### Biaxial strain in the (001) plane as a handle on the band gap of MgO (rock salt)

I looked for the biaxial strain in the (001) plane that brings the band gap of MgO (rock salt) to 6.2 eV, within 0.1 eV, using r2SCAN+D3(BJ) in VASP. For reference, the setup only allows runs at -2.4, -1.2, 0, +1.2 and +2.4 %.

First run: +1.2 %, giving 5.7 eV. Too low. With only one point it isn't clear which way to move, so I tried +2.4 % next and got 5.5 eV.

The value moved away from the target, so −1.2 %, on the other side, is next. The result is 6.0 eV. A straight-line fit to the last two runs points to about −2.6 %. The nearest setting is −2.4 %, with a result of 6.2 eV. That's within the tolerance, so the search is done.